Which pressure gives MgGeN2 (R3m) a lattice parameter a of 3.16 Å, to within 0.01 Å? PBEsol runs in VASP settle this. The accessible settings are limited to 0, 5, 10 and 15 GPa.

First run: 0 GPa, giving 3.20 Å. 10 GPa is chosen next, because the value is too high and pressure usually shortens the lattice parameters. It gives 3.13 Å.

By a straight line through the last two points, the target lies at about 5.7 GPa. 5 GPa is nearest and gives 3.16 Å. The target 3.16 Å is met within the tolerance, and the search ends.